Which biaxial strain in the (001) plane gives FeS (P4/nmm) the in-plane stress we want

Using PBE+D3(BJ) in VASP 6.6.1, we look for the biaxial strain in the (001) plane at which FeS (P4/nmm) reaches an in-plane stress of 1.2 GPa, allowing 0.2 GPa either way. Runs can only be done at the following settings: -1, -0.5, +0.5 and +1 %.

We start at -0.5 % and get -1.2 GPa. Given that more stretching needs more tensile stress, and with the last value too low, the search moves on to +0.5 %. That run gives 1.2 GPa. This is close enough to the target of 1.2 GPa, which ends the search after two runs.